Finding the share of Se replaced by Te at which CaSe (rock salt) reaches a chosen Debye temperature

For CaSe (rock salt), the question is what share of Se replaced by Te gives a Debye temperature of 284.2 K, within 4.0 K. Runs at different settings were calculated in Quantum ESPRESSO with PBEsol. Only a fixed set of settings is available for the runs, namely 0, 25, 50, 75 and 100 %.

The value at 25 %, the first setting tried, is 307.9 K.

This is too high, and one run alone does not show which way to go, so a second run is made at 50 %. It gives 285.6 K. This is within the tolerance of the target, so the search ends here.